# Selecting from crystals that contain antimony by shear modulus

Using PET-OMat-S in UPET 0.3.1, we calculate the shear modulus of 11 crystals that contain antimony one by one until a value of 15.45 GPa, within 0.80 GPa, is found.

Earlier calculations provide the mean nearest-neighbour distance for every candidate. These values are collected below.

| candidate | structure | mean nearest-neighbour distance (Å) |
|---|---|---|
| Ga3In2Sb4As | Cm | 2.65 |
| NaSbTe2 | R-3m | 3.15 |
| Al4SbAsP2 | Amm2 | 2.45 |
| MnNi2Sb | Pm-3m | 2.56 |
| In4Sb3P | Amm2 | 2.73 |
| ScSb | rock salt | 2.95 |
| Al6SbP5 | P3m1 | 2.41 |
| Al2GaTlSb4 | P-4m2 | 2.73 |
| Li6Sb2SeS5 | P1 | 2.49 |
| SrHfSb2Te2 | P4mm | 3.09 |
| Ga3In4Sb4As3 | Cm | 2.64 |

Among crystals that contain antimony, a larger mean nearest-neighbour distance has mostly gone together with a lower shear modulus in earlier results, and the choice of candidates is guided by this. A first calculation for SrHfSb2Te2 yields 22.21 GPa. The value exceeds the target, so we turn to a larger mean nearest-neighbour distance and calculate NaSbTe2 (3.15 Å), which yields 15.42 GPa. This value agrees with the target of 15.45 GPa within the tolerance, so this crystal is the one looked for.